Goal: find the biaxial strain in the (001) plane at which W3Mo (Fm-3m) has a volume per atom of 16.39 Å³ (±0.04 Å³). All runs used optB88-vdW in CP2K 2026.2. Runs are only available at -2, -1, 0, +1 and +2 %.

First run at +1 %, result 16.21 Å³. The value is too low, and since stretching a crystal usually gives it more volume, the next run uses +2 %. It gives 16.41 Å³. Close enough to 16.39 Å³, so that ends the search after two runs.